To find which of 10 crystals that contain cadmium reaches an effective hole mass of 0.78 mₑ (within 0.02 mₑ), I calculated candidates one after the other using r2SCAN in VASP. For each candidate, the minimum direct gap is known from previous calculations:

```
candidate   structure  minimum direct gap (eV)
ZnCd4HgTe6         Pm                    0.848
Cd3PbSe4          R3m                    1.455
Cd2SiGeAs4        I-4                    0.564
ZrCdCu2Se4      I-42m                    1.087
Zn3Cd2Se4S        R3m                    1.319
CdPb2Te3        P-3m1                    1.154
CdPb4Te4S         R3m                    0.989
Li2CdSnS4      Pmn2_1                    2.497
Cd7Se3S4          R3m                    1.081
Cd3Se2S            Cm                    1.163
```

The guide here was a trend from earlier results for crystals that contain cadmium, in which a larger minimum direct gap mostly comes with a larger effective hole mass.

The first candidate was Cd7Se3S4, and its effective hole mass came out as 0.38 mₑ. Too low, so I picked Zn3Cd2Se4S, whose minimum direct gap of 1.319 eV is larger. Its result was 0.37 mₑ. That moved away from the target. So for Zn3Cd2Se4S the minimum direct gap alone doesn't decide it. To bring the value up, I chose Cd3PbSe4, with a larger minimum direct gap of 1.455 eV, and it gave 0.79 mₑ. That matches the target of 0.78 mₑ, so the search among the crystals ended here after three runs.